One at a time, candidates from 9 gold-doped crystals that contain sulfur are calculated with PBEsol in the unnamed code, until one shows a maximum gap near the Fermi level of 0.64 eV within 0.03 eV.

The following values of change in volume per atom come from earlier calculations on the candidates.

```
candidate    crystal structure                                                                defect  change in volume (%)
Mg3Zn3SeS5                P3m1                                            Au-doped, cell of 36 atoms                   0.6
CdS                        R3m  Au-doped, −0.75% biaxial strain in the (111) plane, cell of 32 atoms                  -0.5
ZnCd3Te2S2                Cmm2                                            Au-doped, cell of 32 atoms                   0.3
ZnS                        R3m                                            Au-doped, cell of 30 atoms                   0.7
Mg2Zn4Te3S3                 Cm                                            Au-doped, cell of 36 atoms                  -0.5
Pb7Se2S5                   P-1                                            Au-doped, cell of 28 atoms                  -2.0
MgIn4HgS8                F-43m                                            Au-doped, cell of 56 atoms                  -0.6
Zn2Cd2SeS3                 R3m                                            Au-doped, cell of 48 atoms                  -0.9
ZnCd3SeS3                 Ima2                                            Au-doped, cell of 32 atoms                   0.7
```

For gold-doped crystals that contain sulfur, earlier results suggest that the maximum gap near the Fermi level is mostly larger where the change in volume per atom is larger. The choice of candidates follows this trend.

The first candidate is Au-doped Mg3Zn3SeS5, with a maximum gap near the Fermi level of 1.16 eV. Since the value is too high, the search turns to a smaller change in volume per atom, choosing Au-doped CdS (-0.5 %). It gives 0.65 eV. With this result the target is met, and the search among the crystals is complete.